At which pressure does the mean nearest-neighbour distance of Co3Ni4Pd8Pt (R3m) reach 2.553 Å, within 0.003 Å? Calculations with CHGNet 0.3.0 in the chgnet package can answer this. Runs were possible at a fixed set of settings only. These were 0, 4, 8 and 16 GPa.

At 0 GPa, the calculation gives 2.592 Å. The current value is too high. Here the physics helps, since pressure usually brings the atoms closer together. The next setting is therefore 4 GPa. It gives 2.574 Å. A linear estimate from the last two results points to about 8.7 GPa. We run the closest setting, 8 GPa, and get 2.553 Å. That meets the target of 2.553 Å, so the search is over.